This experiment searches 11 crystals of four elements for a formation energy of -2.45 eV/atom, with a tolerance of 0.10 eV/atom. The formation energy of each candidate is obtained separately with MACE-MPA-0+D3(BJ) in MACE.

For each candidate, the volume per atom is already available from previous calculations, as follows.

```
candidate,volume per atom (Å³)
GaIn2Sb2As (Cm),30.54
Al3In2As3P2 (R3m),23.70
SrCaSn2O6 (Fm-3m),13.42
GaInSbAs (Cm),28.74
In8Te2Se5S (Pm),31.23
MgZnI2Br2 (Pmm2),33.03
LaYAl2O6 (P4/mmm),10.47
ZnAlGaO4 (Imma),10.10
MgZnCd2Te4 (P3m1),33.04
Hf4TiSnS12 (P-1),21.32
BaTi2SnO6 (P4/mmm),12.50
```

Earlier results for crystals of four elements show that those with a larger volume per atom mostly have a higher formation energy. This guides the choice of candidates. The search starts with Hf4TiSnS12, which gives -1.43 eV/atom. Too high. Moving to a smaller volume per atom, the search takes SrCaSn2O6, whose volume per atom is 13.42 Å³, and obtains -2.41 eV/atom. This crystal is therefore the one sought, and no further candidates are examined.